At which pressure does the density of WSnO5 (Pm) come to 7.44 g/cm³, to within 0.05 g/cm³? Calculations with WC in SIESTA are used to find out. Runs are limited to 0, 5, 10, 15 and 20 GPa.

The search starts at 0 GPa, with a result of 6.70 g/cm³.

Given that the present value is too low and that pressure raises the density, the appropriate next setting is 10 GPa. It gives 7.25 g/cm³.

A straight line through the last two points meets the target at about 13.5 GPa, so the next run is at 15 GPa, the nearest available setting. It gives 7.46 g/cm³.

This is within the tolerance, and the search ends.

The following table lists all runs in chronological order.

| pressure (GPa) | density (g/cm³) |
|---|---|
| 0 | 6.70 |
| 10 | 7.25 |
| 15 | 7.46 |